Which of 11 crystals that contain niobium has a density of states near the Fermi level of 0.298 states/eV per atom, within 0.030 states/eV per atom? We calculate the density of states near the Fermi level with PBEsol in SIESTA, one candidate at a time. We already know the volume per atom of every candidate from earlier calculations. Here they are.

\begin{tabular}{lrr}
\hline
candidate & structure & volume per atom (Å³) \\
\hline
NbRuGe & P-6m2 & 15.244 \\
Hf2Nb3C5 & R-3m & 11.513 \\
Rb2NbCl6 & Fm-3m & 25.982 \\
Cs2NbF6 & P-3m1 & 18.489 \\
NbMo & P2/m & 16.412 \\
NbO & Pm-3m & 12.300 \\
Zr2TiNbN2 & Amm2 & 14.254 \\
TiNbC2 & P4/mmm & 10.575 \\
NbInNi2 & P4/mmm & 14.852 \\
TiNbAl2 & Pmmm & 16.154 \\
Nb3Pt & Pm-3n & 16.939 \\
\hline
\end{tabular}

Among crystals that contain niobium, earlier results link volume per atom and density of states near the Fermi level: those with a larger volume per atom mostly have a higher density of states near the Fermi level. This helps us pick. We start with Rb2NbCl6. The result is 0.818 states/eV per atom. This is too high. So the next crystal should have a smaller volume per atom. We take Cs2NbF6, with volume per atom 18.489 Å³. It gives 1.135 states/eV per atom. Cs2NbF6 breaks the rule of thumb. Its result moved away from the target. Clearly volume per atom is not the only factor. We go on. Since the result is too high, we choose a crystal with a smaller volume per atom. This is Hf2Nb3C5, at 11.513 Å³. Its result is 0.303 states/eV per atom. So the search ends with this crystal, close enough to 0.298 states/eV per atom.